We want the biaxial strain in the (0001) plane at which the density of ZrIN (R-3m) comes to 6.114 g/cm³, give or take 0.007 g/cm³. Calculations with rev-vdW-DF2 in CP2K should tell us. Keep in mind that the calculations can only be done at -1.5, -1, -0.5 and 0 %.

First up is 0 %, giving 6.028 g/cm³.

So far the result is too low. We know that stretching a crystal usually lowers its density, so that points to −1 % as the next setting. It gives 6.118 g/cm³.

That is inside the tolerance, so the search stops here after two runs.